### Screening crystals of space group Fm-3m that contain oxygen by shear modulus

Target: a shear modulus of 68.6 GPa, give or take 3.0 GPa. Candidates: 11 crystals of space group Fm-3m that contain oxygen. Method: MACE-MPA-0 in MACE 0.3.16, one crystal per run.

Known formation energies of the candidates, from earlier calculations:

\begin{tabular}{lr}
\hline
candidate & formation energy (eV/atom) \\
\hline
LiRePb2O6 & -1.6040 \\
KLaZr2O6 & -3.1885 \\
BaCaSn2O6 & -2.2687 \\
LiPb2IO6 & -1.1405 \\
LaYSc2O6 & -3.3515 \\
Sr2MgReO6 & -2.6085 \\
Sr2ZrSnO6 & -2.8696 \\
KNb2BiO6 & -2.2032 \\
LaYTi2O6 & -3.2348 \\
KScTi2O6 & -2.8058 \\
Ba2RuSnO6 & -2.0541 \\
\hline
\end{tabular}

Earlier results for crystals of space group Fm-3m that contain oxygen show that those with a higher formation energy mostly have a lower shear modulus. That guides the choice here. We start with LiPb2IO6, which gives 22.4 GPa. Too low, so we go to a lower formation energy: BaCaSn2O6 (-2.2687 eV/atom), which gives 85.3 GPa. Linear estimate from the last two results: a formation energy of about -1.9692 eV/atom. The closest remaining candidate is Ba2RuSnO6 (-2.0541 eV/atom). Result: 69.1 GPa. That settles it. This crystal is the one looked for.